## A target minimum direct gap among crystals that contain sulfur

Target: a minimum direct gap of 3.68 eV, with a tolerance of 0.05 eV, from a pool of 12 crystals that contain sulfur. We calculate candidates one by one with PBEsol in Quantum ESPRESSO 7.5. For each candidate, the formation energy is already known from earlier calculations, as listed here.

```
candidate,structure,formation energy (eV/atom)
MgZnCdS3,P3m1,-0.935
ZnHgS2,R3m,-0.466
Cd3Se2S,P3m1,-0.574
Zn5PbSe3S3,Cm,-0.611
MgPb3Se2S2,Cm,-0.722
Cs2ZnSeSO6,R-3m,-1.484
Al2GaInS6,P-3m1,-0.737
In4CdP4S,R3m,-0.286
AgSbSO,P3m1,-0.378
Pb3Te2S,P-3m1,-0.420
Cd6Te2SeS3,Pmm2,-0.502
Au8SO3,P-42m,0.111
```

Earlier results for crystals that contain sulfur show that those with a higher formation energy mostly have a smaller minimum direct gap. We use this to choose the next candidate.

First up is Al2GaInS6, which gives 0.99 eV. Below the target, so a lower formation energy is next: Cs2ZnSeSO6 with -1.484 eV/atom. Result: 3.70 eV. That is close enough to 3.68 eV. This crystal is the answer, and the search took two runs.